For NbN (NiAs type), the biaxial strain in the (0001) plane is changed until the Drude plasma energy is 3.11 eV, within 0.02 eV. All runs are done with r2SCAN in the unnamed plane-wave code. Only the values -2, -1, 0, +1 and +2 % can be sampled in the calculations.

We start at -2 %. The result is 2.92 eV.

Run one used the outermost setting, and the value came out too low. The remaining settings are all on one side. The search moved to 0 %. This run gave 3.10 eV.

This is within the tolerance of the target. The search ends here.